**Finding a target band gap among crystals that contain nitrogen**

Target: a band gap of 1.028 eV, tolerance 0.100 eV, among 10 crystals that contain nitrogen. The calculations use PBE+D3(BJ) in GPAW 26.7.0 and treat one candidate at a time. All structures were relaxed with PBE before these calculations.

For every candidate, the mean atomic mass is known in advance:

```
candidate      structure  mean atomic mass (u)
Ga3InAs3N           Pmm2                  70.3
SiGe3N4O2             P1                  33.4
Al2Ga3InN6          P3m1                  38.5
MgSiN2             I-42d                  20.1
Al5GaIn2As6N2         Cm                  57.0
GaAlN2            Pmn2_1                  31.2
Al2GaBN4             I-4                  23.8
GaInAsN               Pm                  68.4
AlGa5In2As6N2         Cm                  67.7
In2PN             Pmc2_1                  68.7
```

For crystals that contain nitrogen, earlier results link a higher mean atomic mass to a smaller band gap in most cases. The search uses this to pick candidates.

The first candidate is In2PN, with a band gap of 0.000 eV.

The result falls short of the target. We move to a lower mean atomic mass and pick AlGa5In2As6N2 (67.7 u), which gives 0.000 eV.

The value is too low. Next comes Al5GaIn2As6N2, with a lower mean atomic mass of 57.0 u, and it gives 0.000 eV.

Since the value is too low, we choose Al2Ga3InN6, whose mean atomic mass is lower at 38.5 u. Its result is 1.068 eV.

This crystal is the one the search looks for, and the search ends after four runs.